Among 12 crystals that contain zirconium, a crystal with a volume per atom of 21.413 Å³ is sought, within a tolerance of 0.200 Å³. Each candidate is calculated in turn, with PBE+D3(BJ) in the unnamed code. The mean atomic mass of each candidate, known beforehand, is given in the table below.

| candidate | structure | mean atomic mass (u) |
|---|---|---|
| Zr3Hf2S10 | C2/m | 63.42 |
| ZrTaTeS3 | P3m1 | 82.66 |
| ZrHf3Te3Se3S2 | Cm | 109.21 |
| ZrHf2Se2S4 | Cm | 81.60 |
| ZrTiTe4 | P2/m | 108.25 |
| Zr3Hf4TiS16 | P-3m1 | 64.52 |
| Zr2HfSe2S4 | Cm | 71.90 |
| ZrPtS4 | P-1 | 69.09 |
| SrZrBr2O2 | P4mm | 61.77 |
| ZrTaTe2Se2 | Cm | 114.22 |
| ZrMoS4 | P-6m2 | 52.57 |
| ZrPtSe4 | P-3m1 | 100.36 |

Previous results for crystals that contain zirconium point to a common tendency, namely that a higher mean atomic mass mostly accompanies a larger volume per atom. This informs the choice. The search began with ZrTaTe2Se2. Its volume per atom came out as 24.577 Å³. The result exceeds the target. The next candidate is therefore ZrTaTeS3, whose mean atomic mass is lower at 82.66 u. Its result was 21.232 Å³. This identifies the crystal in question, and no further candidates were examined.